This search concerns Si3GeO8 (P3) and its transverse strain. The target is 0.4 %, with a tolerance of 0.1 %. The setting to vary is the strain along [0001] under uniaxial stress, and the runs use PBEsol in Quantum ESPRESSO. Runs can be carried out at -1.6, -0.8, +0.8 and +1.6 % and at no other settings.

The first run is at +1.6 %. It gives -0.6 %. The current value is too low. From physics, a crystal that is stretched in one direction usually shrinks across it. The search therefore moves to +0.8 %. This run gives -0.3 %. Drawing a straight line through the last two results gives about -1.07 % for the target. The nearest setting available is -0.8 %. It yields 0.3 %. This value is close enough to 0.4 %. The search ends after three runs.

The table below lists all runs described above, in the order in which they were made.

```
strain (%)  transverse strain (%)
1.6                          -0.6
0.8                          -0.3
-0.8                          0.3
```